The question is which of 9 crystals of space group Cm has a shear modulus of 37 GPa, within 3 GPa. I calculated the shear modulus for one candidate at a time, with PET-OMAD-S in UPET 0.3.1.

The volume per atom of every candidate is already known from earlier calculations. I have listed them below.

\begin{tabular}{lr}
\hline
candidate & volume per atom (Å³) \\
\hline
Tl2CdSnSb4 & 35.4 \\
ZnCd4Se3S2 & 25.4 \\
Nb3AsP2 & 16.1 \\
ScAl2GaIn2N6 & 12.7 \\
ScAl2InN4 & 12.6 \\
MgAl4SnN6 & 11.5 \\
Al6SbAs3P2 & 22.9 \\
Mg6SbAs3 & 22.2 \\
Mg2Cd2Se3S & 26.2 \\
\hline
\end{tabular}

For crystals of space group Cm, earlier results link the two properties in opposite directions. Those with a larger volume per atom mostly have a lower shear modulus. I picked candidates on that basis.

1. The search began with ScAl2InN4. That gives 66 GPa.
2. The value is too high. Next came Al6SbAs3P2, with a larger volume per atom of 22.9 Å³. That gives 36 GPa.

That matches the target of 37 GPa. The search ends with this crystal, after two runs.